Task: find the biaxial strain in the (001) plane at which the mean nearest-neighbour distance of ZrHfW2Mo2 (Imm2) reaches 2.7972 Å, within 0.0006 Å. Calculations with PBEsol in Quantum ESPRESSO 7.5. Runs are available only at 0, +0.75, +1.5 and +2.25 %.

Run 1, at +1.5 %: 2.8030 Å. High by more than the tolerance. Second point at +2.25 %: 2.7970 Å. The result is close enough to 2.7972 Å. Search ends. By interpolation, 2.7972 Å falls at roughly +2.225 %.